This search looks for a crystal with an effective electron mass of 0.187 mₑ, within 0.010 mₑ, among 10 crystals of space group P-4m2. Each candidate in turn gets an r2SCAN calculation in VASP.

For each candidate, earlier calculations supply the minimum direct gap, shown in the table that follows.

```
candidate    minimum direct gap (eV)
Be4Te3Se                       2.303
ZrGeO4                         1.683
Cd2TeS                         0.920
GaAl3N4                        3.937
LiIn3Sb2Te2                    0.575
NaIn3Sb2Te2                    0.471
YAl2Ga3N6                      2.156
MgHgS2                         1.515
Si3GeO8                        5.539
KIn3Sb2Te2                     0.436
```

The choice follows a trend in earlier results for crystals of space group P-4m2: where the minimum direct gap is larger, the effective electron mass is mostly larger as well.

1. For the first candidate, Si3GeO8, the calculation yields an effective electron mass of 0.589 mₑ.
2. Too high, so we turn to ZrGeO4, whose minimum direct gap of 1.683 eV is smaller. It gives 0.295 mₑ.
3. Since the value is too high, the next choice is NaIn3Sb2Te2, with a smaller minimum direct gap of 0.471 eV. The calculation returns 0.068 mₑ.
4. A straight line through the last two results puts the target at a minimum direct gap of about 1.106 eV. Of the remaining candidates, Cd2TeS comes nearest (0.920 eV) and gives 0.109 mₑ.
5. We next calculate MgHgS2, whose minimum direct gap of 1.515 eV lies nearest to the estimate of about 1.774 eV from a straight line through the last two results. It gives 0.181 mₑ.

The search therefore ends with this crystal as the one sought.